Question: which of 16 crystals of space group P-6m2 reaches a maximum zone-centre phonon frequency without LO shift of 542.46 cm⁻¹, within 20.00 cm⁻¹? I compute candidates one by one using PET-MAD-S 1.6 in UPET. For each candidate, the volume per atom is already known from earlier calculations:

```
candidate   volume per atom (Å³)
ZrHfNb2N4                  11.19
W2SiC                      12.50
Mo2SiP                     14.58
NbW2CN2                    10.53
Li6SeC                     13.31
Ti4ZnGeC2                  13.38
Na6SeC                     22.27
Rb3BrCl2                   37.66
Mg3BiAs2P                  29.49
Ca2Sc2As2C                 23.31
AlRuWC                     12.21
KSn2AsBr2                  31.01
LiY6Sc                     30.52
TiNb2MoN4                  10.36
BaAlSi                     27.68
Nb4VC2N3                   10.74
```

Earlier results for crystals of space group P-6m2 show that those with a larger volume per atom mostly have a lower maximum zone-centre phonon frequency without LO shift. I use this to guide the choice.

The search begins with ZrHfNb2N4, with a maximum zone-centre phonon frequency without LO shift of 664.62 cm⁻¹. Too high. I pick Mo2SiP, with a larger volume per atom of 14.58 Å³, and get 455.74 cm⁻¹. Drawing a straight line through the last two points, I expect the target at a volume per atom of roughly 13.17 Å³. I pick Li6SeC (13.31 Å³) and get 560.03 cm⁻¹. This crystal meets the target, which ends the search after three runs.